**Determination of the pressure that gives ZrTiN2O (Cm) a prescribed lattice parameter b**

Calculations with CHGNet 0.3.0 in the chgnet package are used to find the pressure at which the lattice parameter b of ZrTiN2O (Cm) comes to 3.1541 Å, allowing a deviation of 0.0050 Å. Calculations can be performed only at the following settings: 0, 5, 10 and 20 GPa.

A first calculation at 5 GPa yields 3.1684 Å.

At this stage the result is too high. It is known that pressure usually shortens the lattice parameters, and the search therefore moves to 20 GPa, where the value is 3.0978 Å.

On a linear estimate from the preceding two runs, the target should be met near 8.0 GPa. The next run is at 10 GPa, the nearest setting available, and gives 3.1411 Å.

Although the target of 3.1541 Å is enclosed by the results for 5 GPa and 10 GPa, two neighbouring settings, both miss the tolerance. The best available setting is therefore 10 GPa, with 3.1411 Å. By linear interpolation, the target would be reached at about 7.6 GPa.